We look for a crystal with a minimum direct gap of 1.691 eV within 0.100 eV among 11 crystals of two elements. Each candidate gets its own B3LYP calculation in PySCF 2.15.1. The structures come from a prior relaxation with PBE.

We start from the known mean atomic mass of all candidates:

```
candidate           mean atomic mass (u)
Li3Sb (Fm-3m)                         36
PbTe (rock salt)                     167
SiGe (wurtzite)                       50
AlN (zinc blende)                     20
CdS (wurtzite)                        72
CdSe (wurtzite)                       96
CuI (wurtzite)                        95
InN (zinc blende)                     64
BP (zinc blende)                      21
SiGe (zinc blende)                    50
SiGe (Pmma)                           50
```

To choose candidates, we use a trend from earlier results: among crystals of two elements, a higher mean atomic mass mostly comes with a smaller minimum direct gap.

1. CdS comes first. Its minimum direct gap is 2.345 eV.
2. We need a higher mean atomic mass and take CuI, with 95 u. It returns 2.656 eV.
3. With CuI, the value moves the wrong way, which shows that the mean atomic mass is not the only factor. We keep searching. Since the value is too high, we choose CdSe, with a higher mean atomic mass of 96 u, and obtain 1.637 eV.

This meets the target 1.691 eV, so this crystal is the one we look for. The search ends after three runs.